Finding the biaxial strain in its plane that gives C (single layer) the wanted mean nearest-neighbour distance

This part looks for the biaxial strain in its plane that gives C (single layer) a mean nearest-neighbour distance of 1.4373 Å, within 0.0030 Å. All runs use GFN1-xTB in tblite. We can only run the calculation at -2.4, -1.2, 0, +1.2 and +2.4 %.

At 0 %, the first run gives 1.4184 Å. The value so far is too low. Since stretching a crystal usually moves its atoms apart, the next setting to try is +1.2 %, which gave 1.4354 Å. This meets the target of 1.4373 Å within the tolerance, so no further runs are needed.